The aim is to find, among 11 crystals that contain sulfur, a crystal whose net spin moment per atom comes to 0.10 μB within 0.01 μB. The net spin moment per atom of one candidate at a time is calculated with PBE in CP2K. The geometries come from an earlier relaxation with PBE+D3(BJ) and were kept as they were for the present calculations. The table below shows the density of states near the Fermi level of every candidate, as known from earlier calculations.

```
candidate         DOS within 0.2 eV of the Fermi level (states/eV per atom)
VSn2Se3S3 (P3m1)                                                       0.26
ZrVSe2S2 (P3m1)                                                        0.36
VWTe2S2 (P-6m2)                                                        0.35
VSnSe2S2 (P3m1)                                                        0.40
VReSe2S2 (P3m1)                                                        0.81
NbFeS4 (P3m1)                                                          1.11
VPtS4 (P2/m)                                                           0.44
VSnSe2S2 (P-3m1)                                                       0.27
NbReSe2S2 (P3m1)                                                       0.73
VMoTe2S2 (P-6m2)                                                       0.62
NbVS4 (P-6m2)                                                          0.93
```

Since earlier results for crystals that contain sulfur show that those with a higher density of states near the Fermi level mostly have a smaller net spin moment per atom, the density of states near the Fermi level served as a guide in choosing the next candidate.

1. A first calculation, for VPtS4, returns 0.19 μB.
2. Since the value lies above the target, the search moves to a higher density of states near the Fermi level and takes NbReSe2S2 (0.73 states/eV per atom), which yields 0.04 μB.
3. Drawing a straight line through the two most recent results places the target near a density of states near the Fermi level of 0.61 states/eV per atom. The nearest remaining candidate is VMoTe2S2 (0.62 states/eV per atom), which yields 0.08 μB.

The search therefore closed without finding a suitable crystal. Both the rule that guided it and the values obtained so far suggest a density of states near the Fermi level between 0.44 states/eV per atom and 0.62 states/eV per atom, yet none of the candidates still untried lies within those bounds. The value for VMoTe2S2, 0.08 μB, was the closest one reached.